Which of the crystals of space group Pmm2 has the Young's modulus we want

Calculations with EAM in LAMMPS 22 Jul 2025, made one candidate at a time, are used to find which of 11 crystals of space group Pmm2 reaches a Young's modulus of 83.89 GPa, within 3.00 GPa. Earlier calculations already give the volume per atom of each candidate, as the table below shows.

```
candidate    volume per atom (Å³)
Fe2Ni2AuPt3                  13.0
CoNi2Pd                      12.2
FeNiPdPt                     13.0
FeCoPt2                      12.9
Ag7Au                        17.1
Co2Ni2Cu3Pd                  11.9
Fe8Co4NiPd3                  12.2
FeCoNi2                      11.1
Fe3Cu5                       11.9
AgPtMo2                      16.7
Ti7CoCu8                     14.4
```

Looking at earlier results for crystals of space group Pmm2, a larger volume per atom generally comes with a lower Young's modulus. This trend, limited to crystals of space group Pmm2, shapes the search.

The first candidate is Fe3Cu5, with a Young's modulus of 104.64 GPa. To bring the value down, the next choice has a larger volume per atom: Fe2Ni2AuPt3, at 13.0 Å³, giving 143.15 GPa. The result for Fe2Ni2AuPt3 moved away from the target, against the rule of thumb, so the volume per atom is not all that counts. The search goes on. Since the value is above the target, a crystal with a larger volume per atom comes next. AgPtMo2, whose volume per atom is 16.7 Å³, yields 88.95 GPa. A linear estimate from the two latest results places the target at about 17.0 Å³ in volume per atom. Ag7Au, at 17.1 Å³, is the closest remaining candidate, giving 85.87 GPa. With that result, the search has found its crystal, after four runs.